The question is which strain along the line at right angles to a shortest lattice vector under uniaxial stress brings the minimum direct gap of MoSe2 (single layer) to 1.69 eV, within 0.01 eV. Calculations with LDA in CP2K 2026.2 answer it. Runs are possible only at -1.2, 0, +1.2 and +2.4 %.

Starting at 0 % yields 1.63 eV. Too low. A probe at +2.4 % is needed to find the direction. It yields 1.54 eV. A straight line through the last two results points to roughly -1.6 %. The next run uses -1.2 %, the nearest setting. It yields 1.69 eV. This matches the target within the tolerance. The search ends here.

The table lists every run described above, in the order made.

```
strain (%),minimum direct gap (eV)
0,1.63
2.4,1.54
-1.2,1.69
```